The question is at which biaxial strain in the (0001) plane the minimum direct gap of Sc3AlIn2N6 (P3m1) reaches 1.261 eV, within 0.007 eV. Calculations with optB88-vdW in CP2K provide the answer. The crystal structures used in these calculations had previously been relaxed with PBEsol. Only the settings -0.75, 0, +0.75 and +1.5 % can be examined, as the runs are restricted to these values.

The first calculation, at 0 %, gives 1.312 eV.

The value is too high, but the direction of the required change is not yet known. A calculation at -0.75 % gives 1.262 eV.

That result falls within the tolerance, which brought the search to an end.